Finding the pressure that gives HfTiO4 (P-4m2) a target volume per atom

I searched for the pressure that gives HfTiO4 (P-4m2) a volume per atom of 9.71 Å³, accepting a deviation of 0.05 Å³. All runs used PBE with VASP 6.6.1. Runs are possible at 0, 5, 10 and 20 GPa and at no other settings.

At 0 GPa, the calculation gives 10.69 Å³. At this point the result is too high. It is known that pressure lowers the volume per atom, so the search moves to 10 GPa. This gives 10.12 Å³. Drawing a straight line through the two most recent points puts the target near 17.2 GPa, so the next run is at 20 GPa, the closest setting available, and it yields 9.71 Å³. The result is within the tolerance, which ends the search after three runs.